Which of 11 crystals that contain magnesium has a band gap of 1.341 eV, within 0.100 eV? To answer this, the band gap is calculated for one candidate at a time with WC in Quantum ESPRESSO 7.5.

Known values of mean atomic mass for the candidates are as follows.

| candidate | structure | mean atomic mass (u) |
|---|---|---|
| MgAl4CdO8 | F-43m | 26.6 |
| MgIn4CdO8 | F-43m | 51.7 |
| BaMg2AsP | P3m1 | 58.4 |
| KMgF3 | cubic perovskite | 24.1 |
| MgZnO2 | P3m1 | 30.4 |
| MgIn3 | Cu3Au type | 92.2 |
| MgZnO2 | P-6m2 | 30.4 |
| LiMgAuSn | F-43m | 86.7 |
| MgSe | NiAs type | 51.6 |
| MgZn3O4 | Amm2 | 35.6 |
| MgCdHgS3 | P3m1 | 72.2 |

For crystals that contain magnesium, previous results indicate that the mean atomic mass and the band gap tend to move in opposite directions, a higher mean atomic mass mostly accompanying a smaller band gap. The next candidate is chosen with this in mind. The search starts with MgSe, which gives 2.325 eV. Too high, so the search moves to a higher mean atomic mass. BaMg2AsP, at 58.4 u, yields 1.018 eV. A linear estimate based on the last two results puts the required mean atomic mass at about 56.7 u. The nearest candidate left is MgIn4CdO8, with 51.7 u, and the calculation gives 1.385 eV. Being within the tolerance, this crystal satisfies the search, and no further candidates are examined.